The aim of this part of the work was to locate the shear strain between [1-100] and [11-20] for which the mean nearest-neighbour distance of ZnGeO3 (R3c) equals 1.877 Å within a tolerance of 0.001 Å. The calculations were carried out with rigid-ion Morse in LAMMPS. Since runs are possible only at 0, +1.8, +3.6 and +5.4 %, the answer is restricted to these values.

Starting at 0 %, we obtain 1.888 Å. With the first run at the edge of the range giving too high a value, the search could continue in one direction only, and the run at +1.8 % then gave 1.884 Å.

The straight line defined by the last two results crosses the target at approximately +4.9 %, so the next run was made at +5.4 %, the nearest available setting. It yields 1.877 Å. This is close enough to the target of 1.877 Å to fall within the tolerance, which ended the search.